At which biaxial strain in the plane normal to [001] does HfN (rock salt) have a pressure of 8.8 GPa, within 1.0 GPa? We answer this question with LDA calculations in the unnamed code. Only the settings -3, -2, -1.5, -1, -0.5, +1, +1.5 and +3 % are open to us for calculations.

The first run, at +1 %, gives -4.7 GPa. So far the result is too low. We know that stretching a crystal lowers the pressure in it. This points to -2 %, which yields 11.4 GPa. A straight line through the last two runs reaches the target at about -1.52 %. The nearest available setting is -1.5 %, which gives 8.3 GPa. Since the value is within the tolerance, the search ends.